Here is how I found the share of Zn replaced by Cu at which Zn4SiSn3P8 (C2) has a lattice parameter a of 7.6681 Å, to within 0.0090 Å. All runs were done with PBEsol in VASP. The settings open to us are 0, 25, 50, 75 and 100 %, and no other values can be run.

The first run, at 25 %, gave 7.8272 Å. This was above the target, but with only one run I could not tell which direction to take, so I tried 50 % next and got 7.7413 Å. On a straight line through the previous two points the target falls at about 71 %. Taking the nearest setting, 75 %, gave 7.6642 Å. Since this lies within the tolerance, the search was complete after three runs.